At which strain along [0001] under uniaxial stress does the mean nearest-neighbour distance of BaTiO3 (R3m) reach 2.0677 Å, within 0.0006 Å? We answered this with calculations using PBEsol in GPAW. The available runs are restricted to -4.5, -3, -1.5 and 0 %, and intermediate settings were not computed.

A first calculation at -4.5 % yields 2.0806 Å. With the first run at an extreme setting giving too high a value, there was only one way to go, and -3 % was run next, giving 2.0771 Å.

The last two runs, joined by a straight line, suggest roughly +1.0 %, and the nearest setting we could use, 0 %, yields 2.0676 Å. With this the target of 2.0677 Å is met within the tolerance, and the search is complete.